The aim is to find the share of In replaced by Al at which In2SbP (Cm) attains an estimated Vickers hardness of 4.84 GPa (tolerance 0.05 GPa). Calculations with PET-MAD-S 1.6 in UPET are used to answer this. Only the settings 0, 25, 50 and 75 % are accessible to the calculations.

At 0 %, the initial calculation yields 3.77 GPa. An extreme setting was used for the first run, and the resulting value fell short of the target. The remaining settings all lie on one side of it. Of these, 50 % came next and gave 4.35 GPa.

From the last two runs, a linear estimate puts the target at approximately 92 %. The nearest setting that can be used is 75 %, which gives 4.84 GPa. With this result inside the tolerance, the search stops.